Tuning the density of Se (Pm-3m) through the biaxial strain in the (001) plane

The biaxial strain in the (001) plane is varied until the density of Se (Pm-3m) lies within 0.020 g/cm³ of 5.967 g/cm³. The density is obtained with PBEsol in Quantum ESPRESSO 7.5. Only the settings 0, +1.2, +2.4 and +3.6 % are available for calculation.

Starting at 0 %, the result is 6.096 g/cm³. The search has so far given a value that is too high. We used the fact that stretching a crystal usually lowers its density to choose the next setting. That setting is +2.4 %. The result is 5.880 g/cm³. The last two runs, joined by a straight line, point to about +1.4 %. The closest available setting, +1.2 %, gives 5.979 g/cm³. The deviation from 5.967 g/cm³ is within the tolerance. In total, the search took three runs.